## Si5Ge4C (R3m): finding the biaxial strain in the (0001) plane that gives the wanted volume per atom

Here we look for a biaxial strain in the (0001) plane that brings the volume per atom of Si5Ge4C (R3m) to 19.58 Å³. The tolerance is 0.05 Å³. The runs use PBEsol in the unnamed plane-wave code. Only a fixed set of settings can be run: 0, +1, +2 and +3 %.

First run: at 0 %, we get 18.98 Å³. The last value was too low. Since stretching a crystal usually gives it more volume, the right move is toward +1 %. The result there is 19.28 Å³.

Using a straight line through the last two runs, we expect the target near +2.0 %. The closest setting is +2 %, and it gives 19.59 Å³. This is close enough to the target of 19.58 Å³, and we stop after three runs.